This entry records a search over biaxial strain in the (001) plane for Ti2VWSi8 (C222). The target is a mean nearest-neighbour distance of 2.462 Å, within 0.002 Å, and each run is a PBE calculation in GPAW 26.7.0. The available runs cover -3, -2, -1 and 0 % and nothing in between.

The run at 0 % comes out at 2.510 Å.

With the value too high, I used what is known from physics: stretching a crystal usually moves its atoms apart. That pointed me to −1 %, and the run gave 2.494 Å.

From a straight line through the last two runs I expect the target near −3.0 %, so I go to −3 %, the closest available. The result is 2.461 Å.

This lies close enough to the target of 2.462 Å, and I stopped after three runs.